# The share of Ti replaced by Sn at which Na2TiO3 (C2/c) reaches a given mean nearest-neighbour distance

The question here is what share of Ti replaced by Sn brings the mean nearest-neighbour distance of Na2TiO3 (C2/c) to 2.0830 Å, within 0.0050 Å. Runs with PBEsol in the unnamed code are used to find it. The settings covered by the runs are 0, 25, 50, 75 and 100 %. No other settings can be checked with this data.

Starting at 0 %, the calculation gives 2.0701 Å. The search started at one end of the available settings. That first value is too low, so the remaining candidates all lie on one side, and 25 % comes next. Its result is 2.0835 Å. The result is within the tolerance, so the search stops here.